Calculations with VASP 6.6.1 at the PBE level are used to find the biaxial strain in the (110) plane at which YScInN3 (I4mm) has a density of 5.87 g/cm³ ± 0.02 g/cm³. The permitted settings are 0, +1.5, +3 and +4.5 %. No other values can be requested.

Run 1: 0 %, result 6.09 g/cm³. +3 % is chosen next. The value so far is too high, and stretching a crystal usually lowers its density. The run with +3 % gives 5.86 g/cm³. That lies within the tolerance, so no further runs are made. An exact value of 5.87 g/cm³ corresponds, by interpolation, to about +2.87 %.